### A crystal with a set substitution energy among point defects in crystals that contain aluminium

Search among 13 point defects in crystals that contain aluminium for a substitution energy of 1.2 eV within 0.1 eV, calculating one candidate at a time with MACE-MPA-0 in MACE. Change in volume per atom for each candidate, from earlier calculations:

```
candidate  crystal structure                                                               defect  change in volume (%)
Al2GaP3                   Cm                                           Zn-doped, cell of 24 atoms                  0.54
Ga3AlAs4                Amm2                                           Be-doped, cell of 32 atoms                 −1.21
MgAlB4                  Immm                                           Cd-doped, cell of 24 atoms                  4.04
AlIn2As3               I-4m2                                            P-doped, cell of 30 atoms                 −0.82
La3AlC                 Pm-3m                                           Sb-doped, cell of 40 atoms                  0.35
Al                       hcp                                           In-doped, cell of 48 atoms                  1.35
AlGa2InP4              P-4m2                                            N-doped, cell of 32 atoms                 −3.55
Al2CuIr                 Cmme  Cd-doped, +1.2% biaxial strain in the (010) plane, cell of 32 atoms                  1.31
Al2AsP                  P3m1                                           Zn-doped, cell of 36 atoms                  0.52
AlCoCu          half-Heusler                                           Cd-doped, cell of 24 atoms                  2.65
AlPt3             Cu3Au type                                           Pd-doped, cell of 32 atoms                 −0.01
YAl3                P6_3/mmc                                           Sn-doped, cell of 24 atoms                  1.34
Nb2AlC              P6_3/mmc                                           Zn-doped, cell of 32 atoms                  0.10
```

Among point defects in crystals that contain aluminium, a larger change in volume per atom has mostly gone with a higher substitution energy in earlier results. The choice follows this.

1. Sb-doped La3AlC first: −2.1 eV.
2. The result is too low, so Cd-doped MgAlB4 follows, its change in volume per atom larger at 4.04 %. Result 2.5 eV.
3. Linear estimate from the last two results: change in volume per atom about 3.00 %. Closest remaining is Cd-doped AlCoCu, at 2.65 %, giving 1.2 eV.

This crystal lies within tolerance of the target, and the search is complete.